Screening films with (10-10) faces for a chosen surface energy

This part of the report searches 10 films with (10-10) faces for one with a surface energy of 0.94 J/m², within 0.08 J/m², and the surface energy of each candidate is calculated in turn with SevenNet-l3i5 in SevenNet.

From earlier calculations, the mean nearest-neighbour distance is available for every candidate, as shown in the following table.

```
candidate        crystal structure    film  mean nearest-neighbour distance (Å)
HfTi2N3(10-10)               P-3m1   5.3 Å                               1.9804
HfTi2CN2(10-10)              P-3m1   5.4 Å                               1.9796
TiWN2(10-10)                 P-3m1   4.9 Å                               2.0762
BaCa2F6(10-10)               P-3m1  14.0 Å                               2.3388
Ni2Ge3(10-10)                P-3m1   3.5 Å                               2.2977
Mg5Ge(10-10)                   R32   9.4 Å                               2.8487
Zr3Te2S(10-10)                 R32   3.7 Å                               2.6858
Cu3AuSn4(10-10)              P-3m1  10.8 Å                               2.6187
LaInPd2(10-10)            P6_3/mmc  12.0 Å                               2.8095
Ni(10-10)                      hcp  12.9 Å                               2.4657
```

The choice of candidates was guided by earlier results for films with (10-10) faces, which show that those with a larger mean nearest-neighbour distance mostly have a lower surface energy.

The first calculation was done for TiWN2(10-10), and the result is 1.06 J/m².

This is too high, so the next candidate should have a larger mean nearest-neighbour distance: BaCa2F6(10-10), with a mean nearest-neighbour distance of 2.3388 Å, which gives 0.49 J/m².

Because the last result is too low, Ni2Ge3(10-10) was taken next, as its mean nearest-neighbour distance of 2.2977 Å is smaller, and the calculation gives 0.97 J/m².

Since this result lies within the tolerance, this crystal is the one being looked for, and the search was complete after three runs.